Setting the volume per atom of Co5RuW2 (Amm2) through the choice of strain along [010] under uniaxial stress

Task: find the strain along [010] under uniaxial stress at which Co5RuW2 (Amm2) has a volume per atom of 12.226 Å³ ± 0.020 Å³, using PET-OMat-S in UPET 0.3.1. The available settings are -3, -1.5, 0, +1.5 and +3 %, and no others.

We start at 0 % and obtain 12.057 Å³. The value so far is too low. Since stretching a crystal usually gives it more volume, the next setting is +3 %, which gives 12.230 Å³. The result is close enough to 12.226 Å³, and the search ends here.